Among 9 crystals of the WC type, one is wanted with a maximum zone-centre phonon frequency without LO shift of 270 cm⁻¹, give or take 10 cm⁻¹. The maximum zone-centre phonon frequency without LO shift comes from LDA calculations in the unnamed code, run for one candidate at a time.

The mean nearest-neighbour distance of each candidate comes from earlier calculations and is collected in the following table.

| candidate | mean nearest-neighbour distance (Å) |
|---|---|
| NbN | 2.2038 |
| NbCu | 2.7007 |
| TiCu | 2.6063 |
| MoC | 2.1697 |
| TaCu | 2.7325 |
| WN | 2.1695 |
| MgZn | 2.7879 |
| MoP | 2.4260 |
| AlCu | 2.5363 |

In earlier results for crystals of the WC type, the ones with a larger mean nearest-neighbour distance mostly had a lower maximum zone-centre phonon frequency without LO shift. This serves as a guide for the search.

A first calculation for WN yields a maximum zone-centre phonon frequency without LO shift of 495 cm⁻¹. That is above the target. Next comes AlCu, with a larger mean nearest-neighbour distance of 2.5363 Å, and it gives 321 cm⁻¹. Drawing a straight line through the two latest results, the target should lie near a mean nearest-neighbour distance of 2.6438 Å. The closest remaining candidate is TiCu (2.6063 Å), which yields 262 cm⁻¹. That matches 270 cm⁻¹ within the tolerance, so this crystal is the one sought, found after three runs.